### Finding the biaxial strain in the (0001) plane that gives Ge3Sn3N8 (P-6) a chosen mean nearest-neighbour distance

Calculations with PBEsol in VASP are used to find the biaxial strain in the (0001) plane at which the mean nearest-neighbour distance of Ge3Sn3N8 (P-6) comes to 1.893 Å, within 0.001 Å. The choice is limited to -3, -2, -1 and 0 %, since these are the only settings at which runs can be made.

Starting at 0 %, the calculation gives 1.897 Å.

Here the value is too high, and stretching a crystal usually moves its atoms apart. This points to -2 % as the next setting, which yields 1.888 Å.

A linear estimate from the last two results places the target near -0.9 %, so the next run is at -1 %, the closest setting. It gives 1.893 Å.

The target, 1.893 Å, is reached within the tolerance, so the search ends.